## Solution: the pressure needed for a given lattice parameter c of NbV2WSi8 (Pmmm)

Problem: find the pressure for which the lattice parameter c of NbV2WSi8 (Pmmm) is 7.887 Å, within 0.004 Å. Method: calculations with PBE, carried out in VASP. Runs are possible at 0, 2, 4 and 8 GPa and at no other setting.

At 0 GPa, the first calculation gives 7.930 Å.

It is known that pressure usually shortens the lattice parameters. Since the value so far is too high, this points the search toward 2 GPa, and that setting gives 7.907 Å.

A straight line through the last two runs reaches the target at about 3.7 GPa. The nearest available setting is 4 GPa, which gives 7.885 Å.

This meets the target of 7.887 Å within the tolerance, and the search ends.

Every calculation mentioned above appears in the table below, listed in the order it was run.

| pressure (GPa) | c (Å) |
|---|---|
| 0 | 7.930 |
| 2 | 7.907 |
| 4 | 7.885 |